For SrNbO3 (cubic perovskite), I want to know at which biaxial strain in the (001) plane the strain normal to the plane equals 1.428 % to within 0.100 %. I run UPET 0.3.1 with PET-OMat-S at a series of settings to find out. I have set up calculations at -2.4, -1.2, +1.2 and +2.4 % only. Settings between these values are not possible.

At +2.4 % I get -1.232 %. The value so far was too low. Since a crystal that is stretched in a plane usually gets thinner across it, I moved to +1.2 %, on the side this points to, and obtained -0.684 %. On a linear estimate through the last two runs, the target lies at about -3.4 %. I used -2.4 %, the nearest available, and obtained 1.460 %. This is within the tolerance, so I stopped the search after three runs.